### Search over thickness of a film with (110) faces for a target electron affinity in CdTe (zinc blende)

Calculations with PBEsol+D3 in SIESTA were used to determine at which thickness of a film with (110) faces the electron affinity of CdTe (zinc blende) comes to 3.936 eV, within 0.040 eV. Runs are available at 4.6, 9.2, 13.8 and 18.4 Å and at no other settings, which means the setting in question can only be one of these.

The initial run is made at 18.4 Å and gives 4.054 eV. With the first run placed at an extreme setting and its result too high, the remaining choices all lay on one side of it. The search therefore continued with 9.2 Å, and the result there was 3.722 eV.

Because the target lies between the values found at 9.2 Å and 18.4 Å, the next setting is 13.8 Å, where the result is 3.931 eV. The result is within the tolerance of the target, which concludes the search.

The following table gathers these runs, ordered as they were performed.

| thickness (Å) | electron affinity (eV) |
|---|---|
| 18.4 | 4.054 |
| 9.2 | 3.722 |
| 13.8 | 3.931 |